The task is to pick out, from 12 crystals of space group P4/mmm, a crystal whose elastic constant C33 is 97.69 GPa within 9.00 GPa. Candidates are run one after another with MACE-MPA-0 in MACE. From previous calculations, the volume per atom of each candidate is as follows.

| candidate | volume per atom (Å³) |
|---|---|
| VWGe4 | 15.15 |
| NbSiCN | 10.66 |
| SrAl2SnO6 | 10.86 |
| Sc2BiIO4 | 19.24 |
| FeCoNiPt | 12.66 |
| NdTiSO2 | 15.11 |
| In3Ni | 21.47 |
| KLaNb2O6 | 13.49 |
| Fe4Co3Rh | 12.22 |
| ZnCo2Sn | 13.48 |
| Mn6InGeC2 | 12.07 |
| Cu9Pt2Rh | 12.89 |

Past results for crystals of space group P4/mmm: where the volume per atom is larger, the elastic constant C33 is mostly lower. Choosing candidates on that basis.

First candidate: NdTiSO2, elastic constant C33 218.51 GPa.

That is above the target. Moved to a larger volume per atom with Sc2BiIO4, at 19.24 Å³. Result: 150.28 GPa.

Result above target. Next candidate In3Ni, whose volume per atom of 21.47 Å³ is larger. It gives 62.79 GPa.

Nothing found after three runs. The results and the guiding rule place the wanted volume per atom between 19.24 Å³ and 21.47 Å³. No candidate left untried lies there. Nearest was In3Ni, with 62.79 GPa.